The question addressed here is which of 9 crystals that contain yttrium reaches an effective electron mass of 1.3 mₑ, allowing a deviation of 0.1 mₑ. Candidates were calculated singly with r2SCAN in VASP 6.6.1. The minimum direct gap of each candidate is known from earlier calculations and is listed in the table below.

```
candidate   structure  minimum direct gap (eV)
Y2MgO4         I4/mmm                     3.66
YSc2Al3N6        Amm2                     1.47
Y2Br3N           Ibam                     3.51
Y2In3BN6           Cm                     1.10
Y2GaInO6        P-6m2                     3.15
La3YO6             Cm                     4.37
La2Y2Al2O9       P3m1                     2.65
Y2Te2S          P-6m2                     1.84
Y2GaIn3N6          Cm                     1.42
```

In earlier results for crystals that contain yttrium, crystals with a larger minimum direct gap have mostly shown a larger effective electron mass. This observation is used to choose among the candidates.

1. The first candidate is YSc2Al3N6, whose effective electron mass comes out as 0.4 mₑ.
2. As the result falls short of the target, the search moves to a larger minimum direct gap. The next candidate, Y2MgO4 (3.66 eV), yields 0.5 mₑ.
3. To raise the result, a candidate with a larger minimum direct gap is needed. La3YO6, at 4.37 eV, gives 1.3 mₑ.

This crystal meets the target within the tolerance and is the one sought.